The aim was to identify, among 9 crystals of space group P-3m1 that contain copper, a crystal whose Debye temperature is 323.46 K to within 5.00 K, with each candidate calculated in turn by EAM in LAMMPS 22 Jul 2025. Each candidate's mean atomic mass, known in advance, is listed below.

| candidate | mean atomic mass (u) |
|---|---|
| Co2NiCu3 | 61.20 |
| NiCu2Ag | 73.41 |
| CoCu | 61.24 |
| Fe8Ni3Cu | 57.20 |
| CoCuPd | 76.30 |
| CoCu5 | 62.78 |
| Cu5Pt | 85.47 |
| Al3Cu | 36.12 |
| AlCu2Pt | 87.29 |

The choice among the candidates is guided by earlier results for crystals of space group P-3m1 that contain copper, in which a higher mean atomic mass mostly came with a lower Debye temperature.

A first calculation for Cu5Pt gives 274.51 K. With the result below the target, we turned to NiCu2Ag, whose mean atomic mass of 73.41 u is lower, and found 256.45 K. This result for NiCu2Ag goes against the rule of thumb, moving away from the target, and so the mean atomic mass cannot be all that matters. As the result is too low, Fe8Ni3Cu was taken next because of its lower mean atomic mass, 57.20 u, and it gives 321.89 K. This matches the target of 323.46 K within the tolerance, so this crystal is the one in question.